Calculations with PW91 in VASP 6.6.1 were used to locate the pressure at which the density of GeSe (rock salt) came to 5.792 g/cm³, within 0.020 g/cm³. Only the settings 0, 1.5, 3, 4.5 and 6 GPa were available for the calculations.

At 1.5 GPa, the initial run resulted in 5.666 g/cm³. Because pressure raises the density and the last result was too low, the search proceeded to 3 GPa. This run gave 5.788 g/cm³. This value fell within the tolerance, so the search was concluded after two runs.